Selection by elastic constant C11 among crystals that contain lanthanum

The 10 crystals that contain lanthanum are searched for an elastic constant C11 of 282 GPa, within 8 GPa, by calculating one candidate at a time with SevenNet-0 in SevenNet 0.13.0. For each candidate, the mean nearest-neighbour distance from earlier calculations is as follows.

| candidate | structure | mean nearest-neighbour distance (Å) |
|---|---|---|
| LaNi2SiGe | I4mm | 2.515 |
| LaLuY2O6 | P3m1 | 2.308 |
| LaMnAs | P4/nmm | 2.734 |
| LaNbSn2O6 | R-3 | 2.145 |
| La3AlO6 | R-3 | 2.117 |
| BaLaNi2O6 | P4/mmm | 2.116 |
| SrLaCu10 | P6/mmm | 2.609 |
| La2AlFeO6 | Fm-3m | 2.069 |
| CaLaTiAlO6 | F-43m | 2.065 |
| LaYNi2O6 | P4/mmm | 2.055 |

Earlier results for crystals that contain lanthanum show that a larger mean nearest-neighbour distance mostly goes with a lower elastic constant C11. This guides the choice among the candidates.

The search starts with BaLaNi2O6, whose elastic constant C11 comes out as 206 GPa.

This is too low, so a crystal with a smaller mean nearest-neighbour distance comes next: LaYNi2O6, with 2.055 Å. It gives 317 GPa.

A straight line through the last two results puts the target at a mean nearest-neighbour distance of about 2.074 Å. Of those left, La2AlFeO6 comes nearest (2.069 Å) and gives 283 GPa.

With the result inside the tolerance of the target, this crystal is the one sought. The search took three runs.